**Setting the uniaxial stress of ZnCd4TeSe4 (R3m) through the strain along [0001] under uniaxial stress**

Target: a uniaxial stress of -0.662 GPa for ZnCd4TeSe4 (R3m), within 0.100 GPa. The setting varied is strain along [0001] under uniaxial stress, and each run is carried out with PBE in VASP 6.6.1. The workflow supports runs at the following settings only: -2, -1, +1 and +2 %.

At -2 %, the initial run yields -1.178 GPa. Because more stretching needs more tensile stress and the current value is too low, the workflow selects -1 % as the next setting. It returns -0.597 GPa. The result is close enough to -0.662 GPa, and the search stops here after two runs.